### Setting the band gap of Ca4Bi2O (I4/mmm) by adjusting the shear strain between [100] and [001]

Using LDA (VWN) in FLEUR, we look for the shear strain between [100] and [001] that brings the band gap of Ca4Bi2O (I4/mmm) to 0.667 eV, within 0.005 eV. For the structures, we used geometries relaxed with r2SCAN. The runs are restricted to 0, +1.5, +3 and +4.5 %. No other settings can be used.

A first calculation at 0 % yields 0.760 eV. The first run used the setting at one end of the range, and its value came out too high. That leaves only the settings on one side, so +1.5 % is tried next. It gives 0.741 eV.

The direction was right but the step too short. A run further on, at +3 %, gives 0.706 eV. A straight line through the last two runs reaches the target at about +4.7 %. The nearest available setting is +4.5 %, which gives 0.668 eV. The result lies within the tolerance, which ends the search after four runs.